Band gap of WMoSe4 (single layer) as a function of strain along the line at right angles to a shortest lattice vector under uniaxial stress

For WMoSe4 (single layer), the strain along the line at right angles to a shortest lattice vector under uniaxial stress that gives a band gap of 2.08 eV within 0.01 eV is determined with GLLB-SC, using GPAW 26.7.0. Structural relaxation had been carried out separately, with PBEsol, prior to these calculations. No settings other than -0.75, 0, +0.75 and +1.5 % can be used for runs.

The initial calculation is performed at +0.75 % and yields 2.12 eV. A second run at -0.75 % is needed, because the first value is too high and one run gives no direction. It yields 2.18 eV.

By linear estimate, the target should be reached at about +1.75 %. The next run is therefore made at +1.5 %, which gives 2.08 eV. With this, 2.08 eV is reached within the tolerance, and no further setting is tried.